Finding the pressure for a target volume per atom in YScAlN3 (Imm2)

Calculations with PBEsol in VASP 6.6.1 are used to find a suitable pressure for YScAlN3 (Imm2). The target is a volume per atom of 11.220 Å³. The tolerance is 0.030 Å³. Only the settings 0, 4, 8 and 12 GPa are available for runs.

Run one uses 0 GPa. It yields 11.445 Å³.

The value so far is too high. Since pressure lowers the volume per atom, the next setting is taken from the side this points to. That setting is 4 GPa. It gives 11.224 Å³.

The result 11.224 Å³ at 4 GPa meets the target. In total, two runs were made.